At what biaxial strain in the (0001) plane does the volume per atom of Ta4SnSe10 (R3m) come to 22.63 Å³, within 0.06 Å³? To answer this, we carried out PBE+D3(BJ) calculations with VASP. Only the settings -1.2, 0, +1.2 and +2.4 % are accessible in these calculations.

At −1.2 %, the first calculation yields 21.54 Å³. Our value is too low. We know that stretching a crystal usually gives it more volume, so the next setting to try is +1.2 %, and it yields 22.27 Å³.

The linear estimate based on the last two runs is about +2.4 %. At +2.4 %, the nearest setting available, the result is 22.65 Å³. This is within the tolerance, so the search is complete.